At which biaxial strain in the (010) plane does the volume per atom of Zn4Cd2SnPbTe8 (Pm) come to 32.267 Å³, within 0.100 Å³? We run r2SCAN calculations in VASP 6.6.1 to find out. We restrict the search to -2.4, -1.2, 0, +1.2 and +2.4 %, since the setup allows runs at these settings only.

The first run, at 0 %, gives 32.712 Å³. The result so far is too high. Since stretching a crystal usually gives it more volume, the search moves to −2.4 %, which gives 31.769 Å³.

By a linear estimate, the target lies at about −1.1 %. The run at −1.2 %, the nearest available setting, gives 32.235 Å³. This is within the tolerance, so the search ends.